For KLaBrN (R3m), we search for the biaxial strain in the (11-20) plane that gives a band gap of 1.870 eV within 0.007 eV, using rVV10 in VASP 6.6.1. The calculations start from structures already relaxed with PBEsol. Runs exist only at the following settings: -0.8, 0, +0.8 and +1.6 %.

The search begins at 0 %, which gives 1.932 eV. That is too high, and one run does not show which way to go, so a second run follows at +0.8 %. It gives 1.872 eV. This value falls within the tolerance of the target, so the search ends here after two runs.